Target: an in-plane stress of 4.048 GPa for PdPtSiGe (Pm), within 0.500 GPa. Setting to vary: biaxial strain in the (001) plane. Each value is calculated with PBEsol in GPAW. The available settings are -2, -1, +1 and +2 %. No other values can be run.

The search begins at -1 %, where the value is -2.441 GPa. The current result is too low. We know that more stretching needs more tensile stress. So we move to +2 %. The result there is 4.309 GPa. This meets the target of 4.048 GPa. The search took two runs. Interpolated between runs: 4.048 GPa at about +1.88 %.